Calculations with PBEsol in Quantum ESPRESSO were used to find the pressure at which MgZnTe2 (R3m) attains a density of 4.79 g/cm³, within 0.01 g/cm³. Calculations can be performed only at the following settings: 0, 0.5, 1 and 1.5 GPa.

Initially, a value of 4.69 g/cm³ was obtained at 0 GPa. The result up to this point was too low. This, together with the fact that pressure raises the density, led to 1 GPa being calculated next, and 4.79 g/cm³ was obtained. With this, the target was reached to within the tolerance after two runs in total.